### Selection among crystals that contain aluminium by shear modulus

Which of 12 crystals that contain aluminium has a shear modulus of 24.40 GPa, within 2.00 GPa, is determined by calculating the shear modulus of one candidate at a time with PET-OMat-S in UPET 0.3.1.

The candidates and their formation energy, known from earlier calculations, are as follows.

| candidate | structure | formation energy (eV/atom) |
|---|---|---|
| Al2Ni5Pd | I4/mmm | -0.4325 |
| Mn2AlAu | Pmmm | -0.1354 |
| Al6AsP5 | Cm | -0.6015 |
| Sc6Al2CN | Fm-3m | -0.8673 |
| Al2Co | Fddd | -0.4206 |
| Al2BiSb | Pm | -0.0175 |
| Al5GaInAs7 | Cm | -0.4169 |
| Al3InB2P6 | Cm | -0.2921 |
| TiTaAl3Ni3 | R3m | -0.4082 |
| Zr4ZnAlC2 | P-6m2 | -0.6432 |
| Al2Ga2SbAsP2 | C2 | -0.3704 |
| AlIn4As4P | Imm2 | -0.2780 |

For crystals that contain aluminium, earlier results indicate that the shear modulus is mostly lower where the formation energy is higher. This trend is used to select the next candidate.

Starting with Al2Co, the calculated shear modulus is 43.95 GPa. With the value too high, the next choice is Mn2AlAu, whose formation energy of -0.1354 eV/atom is higher. The calculation gives 55.39 GPa. For Mn2AlAu, the result departs from the target instead of approaching it. This indicates that the formation energy does not account for everything. The search continues nonetheless. As the result lies above the target, Al2BiSb is chosen next for its higher formation energy of -0.0175 eV/atom. It yields 25.35 GPa. This meets the target within the tolerance, and the crystal sought is thus identified.